**Tuning the volume per atom of PdSe2 (Pa-3) by varying the biaxial strain in the (010) plane**

The aim was a volume per atom of 20.639 Å³ for PdSe2 (Pa-3), within 0.030 Å³, by varying the biaxial strain in the (010) plane. Calculations used rev-vdW-DF2 in VASP. Only -1.5, 0, +1.5 and +3 % are available as settings for the runs.

Starting at 0 %, we obtain 20.116 Å³. The current result is too low. Because stretching a crystal usually gives it more volume, the search moved to +1.5 %, which gave 20.348 Å³. The linear estimate is +3.4 %. The nearest setting we can use is +3 %. It gives 20.643 Å³. This meets the target within the tolerance. The search required three runs.